**Finding the strain along [100] under uniaxial stress that gives AlIn2As3 (Pm) a target density**

Our aim is a density of 5.042 g/cm³ for AlIn2As3 (Pm), within 0.006 g/cm³. The setting to vary is the strain along [100] under uniaxial stress, and each run is an r2SCAN calculation in VASP 6.6.1. Runs can be done at -2.4, -1.2, 0, +1.2 and +2.4 %, but not at any setting in between or beyond.

The search begins at -1.2 %, with a result of 5.067 g/cm³. Physics helps here: stretching a crystal usually lowers its density. As the current value is too high, we move to 0 %. The result is 5.038 g/cm³. That meets the target of 5.042 g/cm³. The search is complete after two runs. Exactly 5.042 g/cm³ would correspond to about -0.17 %, interpolating between the runs.